# Adjusting the biaxial strain in the (0001) plane to set the volume per atom of Si3Sn (R3m)

To find the biaxial strain in the (0001) plane for which the volume per atom of Si3Sn (R3m) equals 25.77 Å³ within 0.08 Å³, we run a series of GFN1-xTB calculations in tblite. We can run calculations at 0, +1.5, +3 and +4.5 %, and at no other settings.

At 0 %, the starting point, the result is 24.13 Å³. So far the value is too low. Since stretching a crystal usually gives it more volume, the next run moves to the side that this points to, with +1.5 %, and gives 24.64 Å³.

A straight line through the last two runs reaches the target at about +4.8 %. The nearest available setting is +4.5 %, which gives 25.79 Å³. This is close enough to the target of 25.77 Å³, within the tolerance, and the search ends after three runs.